For Cs2SnI6 (Fm-3m), the aim was to find the biaxial strain in the (110) plane at which the volume per atom reaches 48.2 Å³, to within 0.1 Å³. The calculations were made with MACE-MPA-0 in MACE 0.3.16. The calculations can only be carried out at -1, -0.5, 0, +0.5 and +1 %, so the answer is limited to these settings.

I began at -0.5 %, which gave 48.0 Å³. It is known that stretching a crystal usually gives it more volume. As the value was too low, the next run used +0.5 %, and the result was 48.5 Å³.

Drawing a straight line through the last two results, one arrives at about -0.10 %. The closest setting available is 0 %, and it gave 48.2 Å³. With this result the target is met within the tolerance, after three runs.